The aim is to find, among 12 crystals that contain gallium, a crystal whose band gap equals 2.71 eV to within 0.10 eV. Candidates are evaluated successively by PBE+D3 calculations with GPAW. All calculations were performed on structures previously relaxed at the PBEsol level.

The following table gives the known mean atomic mass for all candidates.

| candidate | structure | mean atomic mass (u) |
|---|---|---|
| Al2GaInSe6 | R3 | 71.2 |
| GaIn2P3 | P3m1 | 65.4 |
| Al2Ga2In4SbAs7 | Amm2 | 81.2 |
| AlGa2InO6 | R3 | 37.7 |
| Al2GaInS6 | R3 | 43.1 |
| Al4Ga3In3Sb10 | Pm | 94.0 |
| GaInBP3 | P3m1 | 48.0 |
| AlGa2InAs2N2 | Pmm2 | 57.4 |
| Al2GaInO6 | R3 | 33.5 |
| AlGaCu6 | Pmm2 | 59.7 |
| Ga4SbAsP2 | I-4 | 67.2 |
| Ga2Sb2AsP3 | Pm | 68.9 |

For crystals that contain gallium, prior data suggest that the mean atomic mass and the band gap move in opposite directions: a higher mean atomic mass mostly coincides with a smaller band gap. This relation is used to guide the search.

1. For the first candidate, Ga4SbAsP2, the calculation yields 0.80 eV.
2. With the result too low, Al2GaInO6 is selected for its lower mean atomic mass (33.5 u). Its calculated value is 3.07 eV.
3. A linear estimate places the target at a mean atomic mass of about 38.8 u. Among the candidates still available, AlGa2InO6 (37.7 u) lies nearest and returns 2.70 eV.

AlGa2InO6 meets the target with 2.70 eV, after three runs.